The question is which strain along [11-20] under uniaxial stress gives AlN (wurtzite) a mean nearest-neighbour distance of 1.8876 Å, to within 0.0006 Å, and it is answered by PET-OMAD-S calculations in UPET. Calculations are available only at -2.25, -1.5, -0.75 and 0 %, so the answer has to be chosen from among these settings.

A first calculation at −2.25 % yields 1.8801 Å. As the value we have is too low, we use the fact that stretching a crystal usually moves its atoms apart to decide where to go next. This points to −1.5 %, for which the calculation gives 1.8839 Å. A linear estimate based on the last two runs gives about −0.77 %. The nearest possible setting, −0.75 %, yields 1.8878 Å. The result agrees with 1.8876 Å to within the tolerance, and no further runs are needed.